### Search across sheets that contain indium for a given band gap

Among 12 sheets that contain indium, we look for one whose band gap lies within 0.070 eV of 1.686 eV. The calculations use the unnamed code at the PBEsol level, one candidate at a time. The mean nearest-neighbour distance of each candidate is known from earlier calculations and is listed below.

```
candidate      mean nearest-neighbour distance (Å)
Al4In2TeSe3S2                                 2.43
ScInS3                                        2.53
In2SnTe4                                      2.95
ScInTe3                                       2.86
In6TeSe3S2                                    2.61
In6Te2Se3S                                    2.64
Ga3In3TeSe2S3                                 2.51
GaInTe2                                       2.68
Sc2In2Te2SeS3                                 2.62
InBiTe3                                       2.99
Ga4In2Te2Se3S                                 2.47
ScInSe3                                       2.66
```

In earlier results for sheets that contain indium, crystals whose mean nearest-neighbour distance is larger mostly have a band gap that is smaller. This trend steers the search.

The calculation for ScInTe3, the first candidate, yields a band gap of 0.152 eV.

The result lies below the target. We therefore move to a smaller mean nearest-neighbour distance and try Ga3In3TeSe2S3 (2.51 Å), which gives 1.944 eV.

A linear estimate from the last two results suggests a mean nearest-neighbour distance of roughly 2.56 Å. The nearest remaining candidate is ScInS3, at 2.53 Å, which yields 2.014 eV.

This goes against expectation: ScInS3 brings the value further from the target, so factors other than the mean nearest-neighbour distance play a part. The search proceeds. Since the value is too high, In6TeSe3S2 is tried next because of its larger mean nearest-neighbour distance of 2.61 Å. Its result is 1.652 eV.

This is the crystal the search was looking for, so it ends here.